For ScN (rock salt), we want to find the share of Sc replaced by Al at which the transverse speed of sound comes to 6.281 km/s, within 0.060 km/s. We answer this with calculations using RPBE in VASP. The settings available to us are limited to 0, 25, 50, 75 and 100 %, so the search has to stay within these values.

We begin at 75 %. This first run gives 6.647 km/s.
The result is higher than we want, but one run cannot tell us the direction to take. We therefore make a second run at 50 %, which gives 6.296 km/s.
This is close enough to the target of 6.281 km/s, so the search ends after two runs.